### Matching a required surface energy among films that contain indium

One at a time, candidates from 11 films that contain indium are calculated with PET-MAD-S 1.6 in UPET until one shows a surface energy of 0.484 J/m², within 0.060 J/m². The mean nearest-neighbour distance of every candidate is known from previous calculations and is collected in the following table.

```
candidate	crystal structure	film	mean nearest-neighbour distance (Å)
AlGaIn2As3P(010)	Cm	10.3 Å	2.45
InAg(11-20)	P3m1	6.5 Å	2.79
GaInAsP(010)	Cm	6.1 Å	2.43
Li2InSbSe4(100)	I-4m2	5.6 Å	2.63
AlGaInN3(010)	Cm	4.9 Å	1.89
AlIn2Sb3(010)	Imm2	6.8 Å	2.74
GaIn2SbAs2(010)	Imm2	13.1 Å	2.56
In5As3P2(11-20)	R3m	6.4 Å	2.57
ScInN2(11-20)	R-3m	8.2 Å	2.17
In5As2P3(11-20)	R3m	6.4 Å	2.56
LiIn2Ru(110)	Heusler	9.1 Å	2.75
```

Among films that contain indium, a larger mean nearest-neighbour distance has mostly gone together with a lower surface energy in earlier results, and the choice of candidates follows this trend.

First, ScInN2(11-20) is calculated. Its surface energy comes out as 2.403 J/m². This is too high, so a crystal with a larger mean nearest-neighbour distance comes next: InAg(11-20), with a mean nearest-neighbour distance of 2.79 Å. It gives 0.516 J/m². With this result the search is complete after two runs, and this crystal is the one sought.